**Control of the share of Sc replaced by Al to set the lattice parameter a of ScRu (CsCl type)**

For ScRu (CsCl type), the share of Sc replaced by Al required for a lattice parameter a of 4.2503 Å within 0.0100 Å is located by successive PBE runs in VASP. Calculations are available only at the following settings: 0, 33.3, 66.7 and 100 %.

The first setting, 0 %, yields 4.5435 Å. An extreme setting was tried first. Its result was too high, which leaves only the settings on one side of it. Of these, 33.3 % is run next and gives 4.4594 Å. The change was in the right direction but insufficient. Continuing to 66.7 % gives 4.3633 Å. Since the previous step was too small, the next setting is 100 %, with 4.2484 Å. With this result inside the tolerance, the search concludes after four runs. Interpolating between the calculated points, 4.2503 Å is reached at about 99.4 %.